**Target entropy at 298 K for BeTe (zinc blende): search over the pressure**

This page records a search for the pressure that gives BeTe (zinc blende) an entropy at 298 K of 25.10 J/(K·mol of atoms), within 0.07 J/(K·mol of atoms). All runs were made with PBEsol in VASP. Only the settings 0, 2, 4 and 6 GPa can be used for the runs.

First, 0 GPa is tried. This gives 26.43 J/(K·mol of atoms).

Too high a value was returned by the first run, made at an extreme setting. This left settings on a single side, of which 2 GPa was taken next. It gave 25.90 J/(K·mol of atoms).

Since the last step was in the right direction but too small, 6 GPa is calculated next, yielding 25.11 J/(K·mol of atoms).

With this, the target of 25.10 J/(K·mol of atoms) is met within the tolerance, and the search is ended.